At which share of N replaced by O does the density of states near the Fermi level of TaWN2 (Pmm2) come to 0.390 states/eV per atom, within 0.002 states/eV per atom? This is determined here by calculations with PBEsol, carried out in VASP 6.6.1. Runs can be performed at 0, 6.25, 12.5 and 25 %, and at no settings in between.

The first run, at 25 %, gives 0.516 states/eV per atom.

The opening run sat at one end of the available settings, and the value it produced was too high. The remaining candidates all lie on one side, so 6.25 % comes next. Its result is 0.389 states/eV per atom.

This meets the target of 0.390 states/eV per atom within the tolerance, so the search stops after two runs.